## Determination of the biaxial strain in the (001) plane required for a target band gap in CaC2 (I4/mmm)

Calculations at the mBJ level with VASP were used to find the biaxial strain in the (001) plane for which the band gap of CaC2 (I4/mmm) equals 2.728 eV to within 0.020 eV. Prior to these calculations, all structures were relaxed at the PBEsol level. Runs can be performed only at the settings 0, +1.5, +3 and +4.5 %, and no intermediate values are accessible.

A first run at 0 % gave 2.594 eV.

The first run was performed at an end of the range of settings and fell short of the target. The remaining candidates therefore lay on one side only, and the calculation was repeated with +1.5 %, giving 2.736 eV.

The target of 2.728 eV is thus met within the tolerance, and the search was concluded after two runs.